# Searching crystals of space group R3m that contain sulfur for a wanted maximum zone-centre phonon frequency without LO shift

Which of these 11 crystals of space group R3m that contain sulfur has a maximum zone-centre phonon frequency without LO shift of 258.93 cm⁻¹, within 5.00 cm⁻¹? I calculated the maximum zone-centre phonon frequency without LO shift one candidate at a time with PBE in VASP.

From earlier calculations, the bulk modulus of each candidate is already known:

```
candidate   bulk modulus (GPa)
GeSnS2                    36.4
MgGeSeS                   56.2
MgHg4S5                   51.2
Zn4CdTe2S3                52.5
NaSbSeS                   39.4
Zn2Cd2HgS5                57.2
CrAgS2                    78.3
Cd4HgS5                   53.2
Cd5Te2Se2S                40.8
NaBiSeS                   37.3
NaAsSeS                   44.9
```

Among crystals of space group R3m that contain sulfur, a higher bulk modulus has mostly gone with a higher maximum zone-centre phonon frequency without LO shift in earlier results, so the search uses that as a guide.

1. I started with NaSbSeS, which gives a maximum zone-centre phonon frequency without LO shift of 225.11 cm⁻¹.
2. That's too low, so next is a crystal with a higher bulk modulus: NaAsSeS, at 44.9 GPa. It gives 255.28 cm⁻¹.

This result fits, so this crystal is the answer and the search ends.